Calculations with MACE-MPA-0+D3(BJ) in MACE, done one candidate at a time, were used to find which of 11 crystals of space group P4/mmm has a shear modulus of 134.20 GPa, within 5.00 GPa. The table lists the mean nearest-neighbour distance for each candidate, from previous calculations.

| candidate | mean nearest-neighbour distance (Å) |
|---|---|
| K4NiPtH4 | 2.081 |
| SrZrAl2O6 | 1.982 |
| BaSrHfTiO6 | 2.163 |
| Ba2InSbO6 | 2.201 |
| NaTaSO2 | 2.239 |
| CsRbPb2Cl6 | 3.058 |
| CsPbBr2Cl | 3.142 |
| Ce3ZrO8 | 2.306 |
| BaZrAl2O6 | 2.007 |
| ZrAl2PbO6 | 1.992 |
| CaZrAl2O6 | 1.969 |

The choice is guided by earlier results for crystals of space group P4/mmm, where a larger mean nearest-neighbour distance mostly came with a lower shear modulus.

The calculated shear modulus of BaSrHfTiO6, the first candidate, is 104.40 GPa. Since the value is too low, a smaller mean nearest-neighbour distance is needed. CaZrAl2O6, with 1.969 Å, gives 137.53 GPa. That is close enough to 134.20 GPa to be within the tolerance, so this crystal is the one sought.